Finding the biaxial strain in the (0001) plane that gives TiSnS4 (P-3m1) a target volume per atom

The aim is to find the biaxial strain in the (0001) plane that brings the volume per atom of TiSnS4 (P-3m1) to 19.972 Å³, within 0.040 Å³. Each run is a PBE+D3(BJ) calculation in VASP 6.6.1. For reference, the available settings are -1.6, -0.8, 0, +0.8 and +1.6 %, and no others.

The search starts at 0 %, with a result of 20.427 Å³.

The value so far is too high. Since stretching a crystal usually gives it more volume, the next run moves to −0.8 %, which gives 20.201 Å³.

A linear estimate based on the two most recent runs points to about −1.61 %. Running at the nearest setting, −1.6 %, gives 19.973 Å³.

That is close enough to the target of 19.972 Å³, and the search stops here.